PBE calculations in GPAW 26.7.0 are used to identify, among 14 crystals that contain magnesium, a crystal whose minimum direct gap equals 3.103 eV within 0.100 eV. One candidate is calculated at a time. The crystal structures were not relaxed in these calculations but taken from a prior relaxation with r2SCAN. The following table gives the mean atomic mass of each candidate, which is known in advance.

```
candidate           mean atomic mass (u)
MgZn8CdSe10 (P3m1)                 72.47
MgHgSe2 (R3m)                      95.71
Mg3Cd3SeS5 (P3m1)                  54.12
Mg3TeSe2 (P6_3mc)                  59.74
MgCN2 (R-3m)                       16.08
MgZnO2 (C2/m)                      30.42
MgZn4CdO6 (P2/m)                   41.19
Mg4TiSnO8 (F-43m)                  27.98
MgTe (wurtzite)                    75.95
MgCd2HgS4 (P3m1)                   72.24
MgZnO2 (Cmmm)                      30.42
Mg2CdGe3O6 (Cm)                    39.58
MgHg3S4 (Pm)                       94.29
MgPbS2 (Pmmn)                      73.91
```

For crystals that contain magnesium, it is known from earlier results that the minimum direct gap is mostly smaller where the mean atomic mass is higher. This relation is applied when candidates are chosen.

The first candidate, MgTe, yields a minimum direct gap of 2.336 eV.

The value falls short of the target, so a candidate with a lower mean atomic mass is chosen. For Mg3TeSe2 (59.74 u), 1.635 eV is obtained.

Against the rule of thumb, Mg3TeSe2 gives a value further from the target. The mean atomic mass is therefore not the only relevant factor, and further candidates are examined. A lower mean atomic mass is sought next because the value is too low, and Mg4TiSnO8, with a mean atomic mass of 27.98 u, gives 3.093 eV.

The target of 3.103 eV is thus met by this crystal, and no further candidates were examined.